### Which of the crystals of space group P3m1 reaches the wanted band gap

The aim here is to find which of 10 crystals of space group P3m1 has a band gap of 1.406 eV within 0.090 eV, calculating the band gap with r2SCAN in VASP 6.6.1 for one candidate at a time.

Previous calculations supply the formation energy for all candidates, listed in the table that follows.

| candidate | formation energy (eV/atom) |
|---|---|
| Ti3Ta2Cu5 | 0.185 |
| GeSnC2 | 0.768 |
| Zr3HfRe8 | −0.437 |
| MgZn5Se3S3 | −1.012 |
| Si6Ge5Sn | 0.061 |
| Si5Sn3 | 0.177 |
| Zn2Ga5Ge | 0.110 |
| Cd2HgTe2S | −0.450 |
| Cd3SeS2 | −0.775 |
| NaAgCl2 | −1.352 |

The choice of candidates was guided by a trend seen earlier for crystals of space group P3m1: where the formation energy is higher, the band gap is mostly smaller.

NaAgCl2 is taken first, and its band gap comes to 2.550 eV.

To bring the value down, the search moves to a higher formation energy and takes Zr3HfRe8 (−0.437 eV/atom), which gives 0.000 eV.

A straight line through the last two results puts the target at a formation energy of about −0.942 eV/atom. Of the candidates left, MgZn5Se3S3 comes nearest, at −1.012 eV/atom, and it gives 2.180 eV.

The two most recent results, joined by a straight line, point to a formation energy near −0.808 eV/atom, and Cd3SeS2, with −0.775 eV/atom the closest of those left, gives 1.164 eV.

Taken together, the results so far and the rule guiding the search place the sought crystal at a formation energy between −1.012 eV/atom and −0.775 eV/atom. None of the untried candidates falls in that interval, so the search ends here without a match. The nearest result was that of Cd3SeS2, at 1.164 eV.